This section determines the biaxial strain in the (0001) plane at which CoCu (P3m1) has a mean nearest-neighbour distance of 2.4596 Å, to within 0.0020 Å, using PET-OMat-S calculations in UPET. Only a fixed set of settings could be run, namely -1, -0.5, 0, +0.5 and +1 %.

At +0.5 %, the first calculation yielded 2.4868 Å. It is known that stretching a crystal usually moves its atoms apart. Because the current value was too high, this pointed to -0.5 % as the next setting, and the run there gave 2.4684 Å. A straight line through the last two runs reaches the target at about -0.98 %. The nearest available setting is -1 %, and it gave 2.4591 Å. The result meets the target of 2.4596 Å within the tolerance, which ended the search after three runs.